Matching a target ionisation energy within films with (110) faces that contain tellurium

This brief looks among 9 films with (110) faces that contain tellurium for one with an ionisation energy of 4.889 eV, with a tolerance of 0.040 eV. Runs use PBEsol in the unnamed code, one candidate at a time.

For each candidate, the mean nearest-neighbour distance is already known from earlier calculations:

| candidate | crystal structure | film | mean nearest-neighbour distance (Å) |
|---|---|---|---|
| LaBiTe2O(110) | P4/nmm | 8.5 Å | 2.6298 |
| ZnTe(110) | zinc blende | 19.3 Å | 2.6043 |
| Mg5Zn5Te6Se4(110) | – | 11 Å, Se at the surface | 2.5403 |
| Sn3TeSe3S2(110) | – | 8 Å, Te at the surface | 2.5923 |
| HgTe(110) | – | 12 Å, Te at the surface | 2.7753 |
| Cd2TeSe(110) | – | 9 Å, Se at the surface | 2.6557 |
| Pb4TeSe2S(110) | P4mm | 15.4 Å | 2.8795 |
| HgZnTe2(110) | I-42d | 11.1 Å | 2.6436 |
| HfPtSn2Te8(110) | – | 11 Å, Hf at the surface | 2.7458 |

Within films with (110) faces that contain tellurium, earlier results link a larger mean nearest-neighbour distance to a lower ionisation energy in most cases. I let this steer the search.

1. The first candidate is Cd2TeSe(110), and its ionisation energy comes out as 5.488 eV.
2. That is too high, so I turn to a crystal with a larger mean nearest-neighbour distance: HgTe(110), at 2.7753 Å. It gives 4.826 eV.
3. The linear estimate from the last two runs is a mean nearest-neighbour distance near 2.7639 Å. The closest remaining candidate is HfPtSn2Te8(110), at 2.7458 Å. It gives 4.907 eV.

This crystal fits the requirement. Search complete.